This search finds the pressure that gives Pt3Sn (Cu3Au type) a mean nearest-neighbour distance of 2.814 Å, within 0.002 Å. Each run is a PET-OMAD-S calculation in UPET. Only the settings 0, 2, 4 and 8 GPa can be computed.

Starting at 0 GPa, the value is 2.831 Å. The current value is too high, and pressure usually brings the atoms closer together. This points to 4 GPa as the next setting. It gives 2.813 Å. The value falls within the tolerance, and no further runs are needed. Exactly 2.814 Å would follow at about 3.78 GPa, by interpolation between the runs.